This section looks for the pressure that gives Al2O3 (R-3c) a band gap of 8.92 eV, allowing a tolerance of 0.02 eV. The calculations were carried out with G0W0@PBE in VASP 6.6.1. Prior to the calculations reported here, each structure was relaxed with PBEsol. Because the available runs cover just 0, 2, 4 and 6 GPa, the question can only be answered to the resolution of these settings.

I started at 0 GPa, which gives 8.68 eV.

The first run used the setting at one end of the available range, and the value it gave was too low. This meant that only the settings on one side of it were left to try, so the next run used 2 GPa, which gave 8.80 eV.

The last two runs, joined by a straight line, point to about 4.0 GPa. At 4 GPa, the closest setting to that, the value is 8.91 eV.

Since this is within the tolerance, the search stopped at this point, having taken three runs.

The table below lists all of the runs described above, in the order in which they were carried out.

| pressure (GPa) | band gap (eV) |
|---|---|
| 0 | 8.68 |
| 2 | 8.80 |
| 4 | 8.91 |